### Screening of crystals that contain gallium for a target band gap

Which of 13 crystals that contain gallium has a band gap of 5.887 eV, within 0.080 eV, is examined here with HSEsol in VASP 6.6.1, the band gap being calculated for one candidate at a time. The crystal structures had previously been relaxed with PBE.

Known values of the mean atomic mass for the candidates are collected in the following table.

| candidate | structure | mean atomic mass (u) |
|---|---|---|
| Ga2SbP | P3m1 | 73.05 |
| GaIn2N3 | I-4m2 | 56.90 |
| GaP | zinc blende | 50.35 |
| Ga7Sb3As3P | P1 | 79.22 |
| Na2LiGa3Se3S3 | P31c | 49.60 |
| GaAl3As4 | P-43m | 56.29 |
| AlGa2InSbAs3 | Cm | 78.47 |
| Ga7Sb3AsP3 | R3 | 72.94 |
| GaIn5As6 | Cm | 91.11 |
| GaInAs2 | R3m | 83.60 |
| AlGa2SbAs2 | Imm2 | 73.01 |
| GaIn3P4 | P-43m | 67.26 |
| La2AlGaO6 | R-3 | 47.05 |

Earlier results indicate that, within crystals that contain gallium, the band gap mostly falls as the mean atomic mass rises: those with a higher mean atomic mass have a smaller band gap. The search was directed on this basis. Calculation of Ga7Sb3AsP3 as the first candidate yields 1.185 eV. The value is too low, and La2AlGaO6, having a lower mean atomic mass of 47.05 u, is therefore examined. It gives 5.908 eV. This crystal meets the target within the tolerance and is thus the one being looked for.